## The biaxial strain in the (001) plane at which Ti2NiPtSi4 (Pm) has the wanted volume per atom

Which biaxial strain in the (001) plane puts the volume per atom of Ti2NiPtSi4 (Pm) at 14.707 Å³, within 0.020 Å³? Calculations with PBE in GPAW settle it. Runs are only available at -1.6, -0.8, 0, +0.8 and +1.6 %.

A first run at 0 % gives 14.918 Å³.

Stretching a crystal usually gives it more volume. With the current value too high, that points to -1.6 %, and the run there gives 14.706 Å³.

Close enough to 14.707 Å³, so that ends the search after two runs.